Which of 8 crystals that contain tin has a minimum direct gap of 0.70 eV, within 0.10 eV? Candidates are calculated one at a time, using HSE06 in VASP. The structures were relaxed beforehand with r2SCAN.

For every candidate, the mean atomic mass is already known:

```json
[
  {"candidate": "Sr3Ti2SnO9", "structure": "P4/mmm", "mean atomic mass (u)": 41.42},
  {"candidate": "SnSiO4", "structure": "P312", "mean atomic mass (u)": 35.13},
  {"candidate": "GeSn6C5", "structure": "P31m", "mean atomic mass (u)": 70.41},
  {"candidate": "SnO2", "structure": "I4_1/amd", "mean atomic mass (u)": 50.24},
  {"candidate": "Ti2SnPbO6", "structure": "Amm2", "mean atomic mass (u)": 51.76},
  {"candidate": "WSnO5", "structure": "I4mm", "mean atomic mass (u)": 54.65},
  {"candidate": "MgAg2SnS4", "structure": "Ama2", "mean atomic mass (u)": 60.87},
  {"candidate": "CdSnAs2", "structure": "I-42d", "mean atomic mass (u)": 95.24}
]
```

Among crystals that contain tin, a higher mean atomic mass mostly goes with a smaller minimum direct gap. Earlier results show this. The choice of candidate follows it.

1. First up: WSnO5, with a calculated minimum direct gap of 3.85 eV.
2. The result exceeds the target. So the search moves to a higher mean atomic mass, picking CdSnAs2 (95.24 u). The result is 0.23 eV.
3. The result falls short of the target. So the search moves to a lower mean atomic mass, picking GeSn6C5 (70.41 u). The result is 0.87 eV.

The search is complete, with three runs made in total. It did not find the wanted crystal. Its mean atomic mass should be between 70.41 u and 95.24 u, judging by the results and the search rule. The untried candidates all lie outside that range. GeSn6C5's result of 0.87 eV was the closest.